## Search among sheets that contain selenium for a specified ionisation energy

Among 8 sheets that contain selenium, a crystal with an ionisation energy of 5.00 eV (tolerance 0.03 eV) is sought. Candidates are calculated one after the other with revTPSS using VASP 6.6.1. The crystal structures were relaxed beforehand with PBE+D3(BJ). In the following table, the band gap known from earlier calculations is shown for each candidate.

```
candidate             form  band gap (eV)
GeSn2Se6          3 layers           0.34
HfSe2         single layer           0.56
MoSe2             4 layers           0.85
Zr2Se3S       single layer           0.48
Ga3In3Te2Se4  single layer           1.60
InSe              3 layers           0.97
WSe2              2 layers           1.28
WMoSe4            2 layers           1.14
```

The choice is guided by earlier results for sheets that contain selenium, in which the ionisation energy is mostly lower where the band gap is larger.

A first calculation is made for Zr2Se3S, giving 5.76 eV. As the value lies above the target, WSe2 is selected, having a larger band gap of 1.28 eV. It gives 5.00 eV. The crystal looked for is thus identified, its result matching the target of 5.00 eV.